Finding the pressure that gives MgPbTeSe (P3m1) a target volume per atom

At which pressure does the volume per atom of MgPbTeSe (P3m1) reach 32.7 Å³, within 0.2 Å³? This is answered here by calculations with WC in GPAW. For reference, the available settings are 0, 1.5, 3 and 4.5 GPa, and no others.

The first run, at 0 GPa, gives 34.2 Å³. The value so far is too high. Since pressure lowers the volume per atom, the next run moves to 3 GPa, which gives 31.4 Å³. From the last two runs, a linear estimate gives roughly 1.6 GPa. The next run is at 1.5 GPa, the nearest available setting, with a result of 32.7 Å³. After three runs, the answer is 1.5 GPa, where the value is 32.7 Å³, in agreement with the target of 32.7 Å³.